At which share of Se replaced by S does MgZn2CdSe4 (Cm) have a lattice parameter c of 7.2621 Å, within 0.0200 Å? Calculations with PET-OMat-S in UPET provide the answer. The calculations can only be run at the following settings: 0, 25, 50, 75 and 100 %.

The first run, at 75 %, gives 6.9994 Å.

Too low, then. To learn which way to go, a second run is made at 100 %, and it gives 6.9229 Å.

The value moved away from the target, so the next setting is 50 %, on the opposite side. The result is 7.0856 Å.

The last step went the right way but not far enough, so the next run is at 0 %, further on. It gives 7.2716 Å.

With this value inside the tolerance, the search is complete after four runs.

If we interpolate between the runs, the value 7.2621 Å itself is reached at roughly 2.6 %.